Among 9 crystals that contain indium, which one has a minimum direct gap of 1.96 eV? The tolerance is 0.05 eV. Candidates are calculated one after another with r2SCANh in VASP. Structural relaxation was done separately, using PBEsol.

The following table gives the mean atomic mass of all candidates. These values were available before the search.

| candidate | mean atomic mass (u) |
|---|---|
| AlIn4As5 (Cm) | 86.09 |
| InAs (wurtzite) | 94.87 |
| GaInAg2O4 (P2/m) | 58.03 |
| InAu7O4 (C2/m) | 129.80 |
| La4InCuO8 (C2/m) | 61.57 |
| GaInCu2O4 (P2/m) | 46.95 |
| MgGaInO4 (R3m) | 38.98 |
| GaInP2 (P3m1) | 61.62 |
| GaInAsP (P3m1) | 72.61 |

The choice of candidates follows a trend seen in earlier results for crystals that contain indium. In these, a higher mean atomic mass usually comes with a smaller minimum direct gap.

Candidate one is GaInP2. Its calculated minimum direct gap is 1.58 eV. The value is below the target. The next candidate needs a lower mean atomic mass. GaInCu2O4 has 46.95 u and gives 1.78 eV. The target is higher than this result. A candidate with a lower mean atomic mass is therefore chosen. MgGaInO4, at 38.98 u, gives 3.67 eV. After three runs, the screening stops without a suitable crystal. The wanted mean atomic mass should lie between 38.98 u and 46.95 u, given the results and the rule that guided the search. No candidate left to try falls inside this window. The nearest value came from GaInCu2O4, with 1.78 eV.